# Selecting among films with (100) faces that contain germanium by ionisation energy

Target: an ionisation energy of 4.92 eV, within 0.03 eV. Candidates: 12 films with (100) faces that contain germanium. Method: PBEsol in GPAW 26.7.0, one crystal per run. Earlier calculations give the following values of band gap for the candidates:

| candidate | crystal structure | film | band gap (eV) |
|---|---|---|---|
| Si2Ge(100) | C2/m | 5.8 Å, H-capped | 1.40 |
| Ca2ZrGeB2P2(100) | – | 8 Å, Zr at the surface | 0.26 |
| Si5Ge4C(100) | Imm2 | 3.7 Å | 0.69 |
| Si3Ge2C(100) | Imm2 | 3.6 Å | 0.79 |
| MgGeN2(100) | Pna2_1 | 11.0 Å | 1.41 |
| SiGeN2O(100) | P2_1 | 14.4 Å | 2.95 |
| SiGe3Sn2(100) | Imm2 | 8.3 Å, H-capped | 0.43 |
| GeTe(100) | – | 12 Å, Ge at the surface | 0.45 |
| GeSiC2(100) | P-4m2 | 7.9 Å, H-capped | 2.01 |
| SiGe(100) | Ama2 | 5.9 Å, H-capped | 1.37 |
| Ge(100) | P4_32_12 | 11.9 Å, H-capped | 0.93 |
| Si3GeC2(100) | C2 | 5.0 Å | 0.17 |

Among films with (100) faces that contain germanium, a larger band gap has mostly gone with a higher ionisation energy in earlier results, and this guides which candidate to try next.

First up is GeTe(100), with a calculated ionisation energy of 4.25 eV.

Since the value is too low, the next choice is Ge(100), whose band gap of 0.93 eV is larger. It yields 4.92 eV.

This crystal meets the target of 4.92 eV within the tolerance, so it is the one we were looking for, found after two runs.